## Formation energy across crystals of space group Pmm2: finding a match to the target

Here 12 crystals of space group Pmm2 are screened for a formation energy of -1.88 eV/atom, with a tolerance of 0.10 eV/atom, by calculating one candidate after the other with r2SCAN in the unnamed code. Here are the values of mean nearest-neighbour distance for the candidates, all from earlier calculations:

| candidate | mean nearest-neighbour distance (Å) |
|---|---|
| Zn3Ag3Si2 | 2.717 |
| Ni2SiGe | 2.333 |
| MnFe2Ni6Pd3 | 2.560 |
| HfTi2GeO8 | 1.887 |
| ZrTiPb2O6 | 2.032 |
| Nb2CuIr | 2.733 |
| TaPb2BiO6 | 2.082 |
| ScTaPb2O6 | 2.043 |
| Ta2WMoP4 | 2.485 |
| Ti2TaWSi4 | 2.612 |
| AgPtW2 | 2.735 |
| BaSrZrPbO6 | 2.249 |

Since earlier results for crystals of space group Pmm2 show that a larger mean nearest-neighbour distance mostly comes with a higher formation energy, that relation is used to decide which candidate to try. Starting with MnFe2Ni6Pd3, the calculation gives -0.15 eV/atom. The result is too high, so a crystal whose mean nearest-neighbour distance is smaller comes next. That is TaPb2BiO6 (2.082 Å), which gives -1.83 eV/atom. This is the one we were after, which ends the search after two runs.